Matching a set maximum zone-centre phonon frequency without LO shift among crystals that contain silver

Using PBE in the unnamed code, candidates from 9 crystals that contain silver are calculated in turn to find a maximum zone-centre phonon frequency without LO shift of 223.44 cm⁻¹, within 8.00 cm⁻¹.

Known mean atomic mass of each candidate:

| candidate | structure | mean atomic mass (u) |
|---|---|---|
| Ag5AuSn2 | Pmm2 | 121.72 |
| MnAg2Sn | Heusler | 97.35 |
| MgZrTlAg | F-43m | 106.94 |
| AgRe | CsCl type | 147.04 |
| SrZrAg2Se4 | Cmm2 | 88.81 |
| SrZrAg2S4 | Cmm2 | 65.35 |
| AgNO3 | R-3c | 33.97 |
| SrZrAg2Te4 | Cmm2 | 113.12 |
| AlCuAg | I4mm | 66.13 |

Among crystals that contain silver, a higher mean atomic mass has mostly gone with a lower maximum zone-centre phonon frequency without LO shift in earlier results, so that guides which candidate to try.

First candidate: SrZrAg2S4, with a maximum zone-centre phonon frequency without LO shift of 340.86 cm⁻¹.

The value lies above the target. A higher mean atomic mass is called for, and AlCuAg, at 66.13 u, gives 242.11 cm⁻¹.

That is too high, so the next candidate should have a higher mean atomic mass: SrZrAg2Se4, with 88.81 u, which gives 227.73 cm⁻¹.

Found after three runs: this crystal is within the tolerance of the target value.